## Finding the biaxial strain in the (0001) plane that gives TaN (WC type) a target volume per atom

Our aim is a volume per atom of 10.690 Å³ for TaN (WC type), within 0.040 Å³. The setting to vary is the biaxial strain in the (0001) plane, and each run is a PBE calculation in CP2K. Runs can be done at -3, -2, -1 and 0 %, but not at any setting in between or beyond.

A first calculation at 0 % yields 10.801 Å³. The value we have is too high, and we know that stretching a crystal usually gives it more volume. That points us to -1 %. This run gives 10.622 Å³. None of the available settings works. The target of 10.690 Å³ falls between the results for the neighbours -1 % and 0 %, and both miss by more than the tolerance. Of the two, -1 % comes closest with 10.622 Å³. A straight line between the results suggests about -0.6 %.